The goal is a substitution energy of 0.840 eV, within 0.100 eV, found among 13 indium-doped crystals. The substitution energy of each candidate is calculated in turn with r2SCAN in VASP 6.6.1. We have the distance to the site's neighbours for all candidates from earlier calculations. They are listed here.

| candidate | crystal structure | defect | mean distance to neighbours (Å) |
|---|---|---|---|
| La3Si2 | P4/mbm | In-doped, cell of 30 atoms | 2.6542 |
| Cr2CoO4 | spinel | In-doped, cell of 28 atoms | 2.0611 |
| Al6GaSbP6 | R3m | In-doped, cell of 42 atoms | 2.6379 |
| MgGaNi2 | Heusler | In-doped, cell of 32 atoms | 2.5607 |
| SnO2 | – | In-doped, sheet, cell of 36 atoms | 2.1625 |
| IrSn2 | fluorite | In-doped, cell of 24 atoms | 2.7966 |
| Ba2SnO4 | Pbam | In-doped, cell of 28 atoms | 2.2618 |
| CdS | wurtzite | In-doped, cell of 36 atoms | 2.5595 |
| Cr2CdO4 | spinel | In-doped, cell of 28 atoms | 2.1149 |
| NbSnS2 | P6_3/mmc | In-doped, cell of 32 atoms | 2.8238 |
| MgGeO3 | R-3 | In-doped, cell of 40 atoms | 2.2022 |
| NaSnN | P6_3mc | In-doped, cell of 24 atoms | 2.1900 |
| HfGeSn2O8 | Immm | In-doped, cell of 24 atoms | 2.1371 |

We can use a trend seen before in indium-doped crystals: a larger distance to the site's neighbours mostly comes with a lower substitution energy. It points to the next candidate.

We start with In-doped CdS and get 0.984 eV.

Since the result is too high, we turn to In-doped Al6GaSbP6, which has a larger distance to the site's neighbours (2.6379 Å). It gives 0.813 eV.

That matches 0.840 eV within the tolerance, so this is our crystal.